At which strain along [11-20] under uniaxial stress does the density of HfS2 (CdI2 type) reach 6.09 g/cm³, within 0.01 g/cm³? Calculations with rev-vdW-DF2 in VASP 6.6.1 answer this. Only the settings -0.75, 0, +0.75 and +1.5 % are available for the runs, so the answer has to be one of these.

A first run is made at 0 %, and it gives 6.12 g/cm³. The value so far is too high. Since stretching a crystal usually lowers its density, the next setting to try is +1.5 %, which gives 6.06 g/cm³.

A linear estimate based on the last two runs gives about +0.75 %. Running at the nearest setting, +0.75 %, yields 6.09 g/cm³. This meets the target of 6.09 g/cm³ within the tolerance, and the search ends.